# Matching a chosen formation energy among crystals that contain aluminium: a worked exercise

Exercise: search 9 crystals that contain aluminium for a formation energy of -0.422 eV/atom. The tolerance is 0.020 eV/atom. We calculate one candidate at a time with MACE-MPA-0 in MACE.

For each candidate, the mean nearest-neighbour distance is known from earlier work. We list them here.

| candidate | mean nearest-neighbour distance (Å) |
|---|---|
| Al3Ga4As6P (I-4m2) | 2.459 |
| AlGa3AsN3 (R3m) | 2.026 |
| AlGaIn2As4 (Pm) | 2.529 |
| Ti2TaAl6 (C222) | 2.722 |
| AlAgSnTe4 (I-4) | 2.705 |
| Hf4AlN3 (P6_3/mmc) | 2.332 |
| ScAlGaInN4 (P2/m) | 2.147 |
| Al4Ga3As3P4 (R3m) | 2.399 |
| Al3CoCu3 (R3m) | 2.527 |

Among crystals that contain aluminium, a larger mean nearest-neighbour distance mostly goes with a higher formation energy. This is known from earlier results. It helps us choose the next candidate.

We start with AlGaIn2As4. The calculation gives -0.305 eV/atom. The result exceeds the target. The next candidate should have a smaller mean nearest-neighbour distance. We take Al3Ga4As6P, whose mean nearest-neighbour distance is 2.459 Å, and obtain -0.426 eV/atom. The tolerance is met. We have found the crystal after two runs.